# Finding the biaxial strain in the (001) plane that gives Na3ClO (Pm-3m) a chosen birefringence

The question is at which biaxial strain in the (001) plane the birefringence of Na3ClO (Pm-3m) reaches 0.006, within 0.001. We answer it with r2SCAN calculations in the unnamed plane-wave code. For this question, only the settings -2, -1, 0, +1 and +2 % are open to us in the runs.

The first run, at -1 %, gives 0.003. The value is below the target. A single run does not show the direction, so we try 0 % next and obtain 0.000. Drawing a straight line through the last two results, we expect the target near -2.0 %. The closest setting we can use is -2 %. It gives 0.006. The result is within the tolerance, which completes the search. In total we made three runs.